A survey of point defects in crystals that contain silicon in search of a wanted substitution energy

The task is to pick, from 11 point defects in crystals that contain silicon, a crystal with a substitution energy of 0.96 eV within 0.07 eV. We calculate the substitution energy with PET-OMat-S in UPET, one candidate at a time. For each candidate the change in volume per atom is already known from earlier calculations. These values are collected below.

| candidate | crystal structure | defect | change in volume (%) |
|---|---|---|---|
| CaPtSi3 | I4mm | Sr-doped, cell of 25 atoms | 0.914 |
| Si3Ge | P3m1 | P-doped, −1.5% biaxial strain in the (0001) plane, cell of 36 atoms | -0.471 |
| Ti2CoNiSi8 | Cmmm | Sc-doped, cell of 24 atoms | 1.897 |
| Si3N4 | P31c | Pd-doped, cell of 28 atoms | 2.954 |
| HfSi2 | Cmcm | Nb-doped, cell of 30 atoms | -0.875 |
| PdSi | Pnma | Zn-doped, cell of 32 atoms | -0.008 |
| WSiGe | P4/nmm | As-doped, cell of 24 atoms | 0.979 |
| WSiC2 | R3m | Cr-doped, cell of 28 atoms | -1.100 |
| Zr3Ti3SiGe2 | P-62m | As-doped, cell of 54 atoms | -0.150 |
| CdSiH6 | R-3 | Al-doped, cell of 32 atoms | 0.496 |
| CdSiO3 | R32 | Li-doped, cell of 40 atoms | -1.350 |

For point defects in crystals that contain silicon, a larger change in volume per atom mostly goes with a higher substitution energy, as earlier results show. We use this to choose among the candidates. The first candidate is Li-doped CdSiO3, and its substitution energy comes out as -2.21 eV. The value lies below the target, so the next candidate should have a larger change in volume per atom. We choose Al-doped CdSiH6 (0.496 %) and obtain 0.33 eV. Following a straight line through the previous two results leads to a change in volume per atom of about 0.954 %, so the next candidate is As-doped WSiGe, at 0.979 %. It gives 0.97 eV. This is the crystal we wanted, and the search ended after three runs.